Using PBE in VASP 6.6.1, we calculate the effective hole mass of 13 crystals that contain chlorine one by one until a value of 1.6 mₑ, within 0.1 mₑ, is found. We begin from the band gap of the candidates, taken from earlier calculations and given in the table that follows.

| candidate | band gap (eV) |
|---|---|
| Cs2InBiBr4Cl2 (I4/mmm) | 0.9 |
| Tl2Cd2I3Cl3 (P-4m2) | 0.8 |
| LaCuPCl (R3m) | 1.9 |
| Au2BrCl (I4_1md) | 2.0 |
| LiCl (rock salt) | 6.3 |
| CsPbCl3 (cubic perovskite) | 2.2 |
| MgCl2 (rutile) | 4.5 |
| Li3AgBrCl3 (I4mm) | 2.4 |
| Cs2SnPbBr3Cl3 (Pm) | 1.4 |
| Rb2TeCl6 (Fm-3m) | 2.7 |
| Ag5AuCl6 (R3) | 1.0 |
| GaCuPCl (I2_12_12_1) | 0.9 |
| Na2LiBr2Cl (P3m1) | 4.3 |

Earlier results for crystals that contain chlorine show that those with a larger band gap mostly have a larger effective hole mass. We use this to guide the choice among the candidates.

1. Starting with GaCuPCl, we obtain an effective hole mass of 0.6 mₑ.
2. Since the value is too low, we choose Rb2TeCl6, which has a larger band gap of 2.7 eV. The calculation yields 2.4 mₑ.
3. The linear estimate from the last two results is a band gap of about 1.9 eV. Among the remaining crystals, LaCuPCl, with 1.9 eV, is nearest, and its value is 1.6 mₑ.

This crystal therefore meets the target of 1.6 mₑ within the tolerance, and the search ends after three runs.